The question was which of 13 crystals that contain chlorine has a band gap of 6.35 eV, within 0.20 eV. The band gap had to be calculated with r2SCAN in the unnamed plane-wave code for one candidate at a time. Earlier calculations provide the formation energy for all of the candidates, which I list here.

```json
[
  {"candidate": "Au2BrCl (I4_1md)", "formation energy (eV/atom)": -0.2812},
  {"candidate": "K4Br3Cl (Im-3m)", "formation energy (eV/atom)": -2.0589},
  {"candidate": "NaLiCl2 (R-3m)", "formation energy (eV/atom)": -2.0705},
  {"candidate": "Cs3Sr2PbCl9 (P-3m1)", "formation energy (eV/atom)": -2.3365},
  {"candidate": "Cs2Pb2Br3Cl3 (P-4m2)", "formation energy (eV/atom)": -1.6751},
  {"candidate": "In4BrCl3 (Cm)", "formation energy (eV/atom)": -0.9412},
  {"candidate": "ZnPb2Cl6 (I4/mmm)", "formation energy (eV/atom)": -1.2587},
  {"candidate": "Cs2Pb2IBr2Cl3 (Pmm2)", "formation energy (eV/atom)": -1.6236},
  {"candidate": "Ca4ClF7 (Pm)", "formation energy (eV/atom)": -3.9521},
  {"candidate": "Cs2AgSbCl6 (Fm-3m)", "formation energy (eV/atom)": -1.5263},
  {"candidate": "Au2BiCl (R3m)", "formation energy (eV/atom)": 0.0512},
  {"candidate": "CaClF (P6_3/mmc)", "formation energy (eV/atom)": -3.4484},
  {"candidate": "Th2BrN2Cl (P4mm)", "formation energy (eV/atom)": -2.3691}
]
```

Earlier results for crystals that contain chlorine show that those with a higher formation energy mostly have a smaller band gap. I used this to guide the choice of candidates. The first candidate was Cs2Pb2IBr2Cl3, for which the band gap came out as 1.97 eV. The result being too low, the next candidate was Ca4ClF7, which has a lower formation energy (−3.9521 eV/atom). It gave 6.63 eV. On a straight line through the two latest results, the target corresponds to a formation energy of about −3.8122 eV/atom. Among the remaining crystals, CaClF is closest at −3.4484 eV/atom. It gave 6.23 eV. This crystal is therefore the one sought, found after three runs.